## Band gap across crystals that contain magnesium: a screening study

Which of the 11 crystals that contain magnesium reaches a band gap of 0.88 eV, within 0.10 eV? To answer this, PBEsol calculations in Quantum ESPRESSO 7.5 are run for one candidate at a time.

For each candidate, the mean nearest-neighbour distance is already known from earlier calculations:

```
candidate,structure,mean nearest-neighbour distance (Å)
Mg4H7F,Amm2,1.934
Mg4ZnO5,I4/mmm,2.103
La2MgSiO6,R-3,1.951
MgFePbH6,F-43m,1.778
Ca2MgSO6,Fm-3m,1.886
LiMgBi,half-Heusler,2.925
Mg2VBO6,R3,1.647
Mg3CuAg4,C222,2.747
Li2Mg2PN,R3m,2.257
Mg3ZnSe4,C2/m,2.679
Mg2ZnTe3,P-3m1,2.894
```

Among crystals that contain magnesium, a larger mean nearest-neighbour distance has mostly gone with a smaller band gap in earlier results. The choice of candidates follows this trend. A first calculation, for Mg2ZnTe3, yields a band gap of 0.00 eV. Since the result is below the target, the next candidate has a smaller mean nearest-neighbour distance. The choice is Mg3ZnSe4 (2.679 Å), which gives 0.83 eV. That value lies close enough to 0.88 eV, and this crystal ends the search after two runs.